Calculations with LDA in SIESTA 5.4.2 are used to find the pressure that gives NiPtSi (half-Heusler) a minimum optical phonon frequency of 205.73 cm⁻¹, with a tolerance of 1.00 cm⁻¹. Runs are available at 0, 2.5, 5 and 10 GPa and at no intermediate or further settings.

Starting at 0 GPa, the calculated value is 201.72 cm⁻¹. With the first run at the edge of the range giving too low a value, the search could only move in one direction. 2.5 GPa was therefore used next and gave 205.81 cm⁻¹. This is within the tolerance, so the search ends after two runs.